The density of AlCuAg (P3m1) is to be brought to 7.48 g/cm³, with a tolerance of 0.01 g/cm³, by varying the strain along [0001] under uniaxial stress. All values are obtained from PET-OMAD-S calculations in UPET 0.3.1. The settings at which a calculation may be performed are restricted to -2.4, -1.2, 0, +1.2 and +2.4 %.

The first run, at 0 %, gives 7.54 g/cm³.

The next setting is fixed by the observation that stretching a crystal usually lowers its density. As the present value is too high, the run is made at +2.4 %. It gives 7.42 g/cm³.

The linear estimate from the last two runs is about +1.2 %. Since +1.2 % is the nearest available setting, it is chosen, and it gives 7.48 g/cm³.

This is within the tolerance, and the search is ended.